Here the question is which of 11 crystals of four elements reaches a maximum zone-centre phonon frequency without LO shift of 259.73 cm⁻¹, within 20.00 cm⁻¹. The candidates are calculated with MACE-MPA-0 in MACE 0.3.16, one at a time.

For each candidate we already know the mean atomic mass, as the following table shows.

```
candidate    structure  mean atomic mass (u)
Ti2SnPbO6         Amm2                  51.8
BaScSiGe          Amm2                  70.8
ZrTiSiGe            Pm                  60.0
NbSi2BiO8        I-4m2                  40.5
CsAlTeS           Pmm2                  79.9
HfTi2VO8          Imm2                  37.8
HfTi2CN2          Immm                  52.4
ScVAlAs         Pmn2_1                  49.5
Ti3Pt3Si2Ge        P-6                  95.3
Sr2ZrNbO6         P4/m                  45.5
Zr3Al3Cu2Rh      P-62m                  65.0
```

Earlier results for crystals of four elements show that those with a higher mean atomic mass mostly have a lower maximum zone-centre phonon frequency without LO shift, and this guides the choice of candidates.

First we calculate HfTi2VO8 and obtain 754.14 cm⁻¹.

This is above the target. A higher mean atomic mass should help. BaScSiGe has a mean atomic mass of 70.8 u, and its result is 246.21 cm⁻¹.

BaScSiGe meets the target with 246.21 cm⁻¹. The search took two runs.